The study searches 11 crystals of space group Imm2 for one with a shear modulus of 19 GPa, within 4 GPa. We compute the shear modulus for one candidate after another, using SevenNet-0 in SevenNet 0.13.0. Earlier calculations give the volume per atom of each candidate, as the table lists.

```
candidate   volume per atom (Å³)
Cd2SnTe2Se                  28.3
YScGaN3                     12.2
Si2Ge3Sn                    24.1
TaNb5N6                     11.1
HfTiSiGeO8                  10.3
AlGa2P2N                    17.4
W2MoN3                      10.4
Hf2SiC                      14.7
Ga5As4P                     23.1
As3N5                       12.0
VMo3Si4Ge4                  14.3
```

Earlier results for crystals of space group Imm2 show that those with a larger volume per atom mostly have a lower shear modulus. This guides the choice of candidates.

The first candidate is AlGa2P2N, and its shear modulus comes out as 34 GPa.

Too high. The next candidate, Ga5As4P, has a larger volume per atom (23.1 Å³) and yields 28 GPa.

The result exceeds the target. We therefore pick Si2Ge3Sn, whose volume per atom is larger at 24.1 Å³, and obtain 19 GPa.

This crystal meets 19 GPa, and the search concludes.